**Finding the biaxial strain in the (001) plane that gives ZrCrN2 (P4/mmm) a chosen mean nearest-neighbour distance**

PBE calculations in VASP are used to find the biaxial strain in the (001) plane at which the mean nearest-neighbour distance of ZrCrN2 (P4/mmm) equals 2.1977 Å to within 0.0010 Å. Runs are available at 0, +0.75, +1.5 and +2.25 % and at no other settings.

At 0 %, the starting point, the calculation yields 2.2019 Å.

With the first run at a limit of the range and its value too high, the remaining choices all lie on one side. The run at +1.5 % yields 2.1890 Å.

Fitting a straight line through the last two runs, we expect the target near +0.49 %. The closest setting available is +0.75 %, and there the result is 2.1954 Å.

No setting reaches the target of 2.1977 Å. It lies between the results for the neighbouring settings 0 % and +0.75 %, but neither is within the tolerance. The closest is +0.75 %, with 2.1954 Å. A straight line between the two results would reach the target at about +0.48 %.